**Determination of the strain along [0001] under uniaxial stress that sets the mean nearest-neighbour distance of LiAlO2 (R-3m)**

Question: at which strain along [0001] under uniaxial stress does the mean nearest-neighbour distance of LiAlO2 (R-3m) reach 1.9506 Å, within 0.0008 Å? Calculations with PBEsol in SIESTA 5.4.2 are used to answer it. Runs are possible only at the following settings: -4.5, -3, -1.5 and 0 %.

Starting point: 0 %, with a result of 1.9671 Å. So far the result is too high. It is known that stretching a crystal usually moves its atoms apart. The next setting is therefore −3 %, and it yields 1.9556 Å. A straight line through the two latest results gives about −4.3 %. The nearest setting that can be used is −4.5 %. It gives 1.9503 Å. This is within the tolerance of the target, and the search stops after three runs.